This section locates, by PBE calculations in GPAW, the share of Ge replaced by Sn for which the mean nearest-neighbour distance of GeC (R-3m) equals 1.8695 Å within 0.0060 Å. Calculations are available only at 0, 25, 50, 75 and 100 %.

The calculation at 0 %, the starting point, gives 1.7928 Å. Because the first run, at the end of the range, produced a value below the target, the search continued on the only side left. The run at 50 % gave 1.8298 Å. The direction was correct but the step too small. The run at 75 %, beyond the last one, yields 1.8589 Å. We continue in the same direction to 100 %, since the previous step did not go far enough. This gives 1.8884 Å. The search ends unsuccessfully: 75 % and 100 % are neighbours whose results enclose 1.8695 Å, yet both miss the tolerance. Interpolating linearly gives about 84 %. Of the two, 75 % is closer, at 1.8589 Å.